We search for the biaxial strain in the (0001) plane that brings the mean nearest-neighbour distance of CdCl2 (R-3m) to 2.6625 Å. The tolerance is 0.0010 Å. All runs use PBE+D3(BJ) in VASP 6.6.1. Calculations can be done for 0, +1, +2 and +3 % and for no other setting.

The search begins with a run at 0 %, which gives 2.6549 Å.

So far the result is too low. Since stretching a crystal usually moves its atoms apart, the next run uses +1 %. The result is 2.6624 Å.

The result lies within the tolerance. No further runs are needed.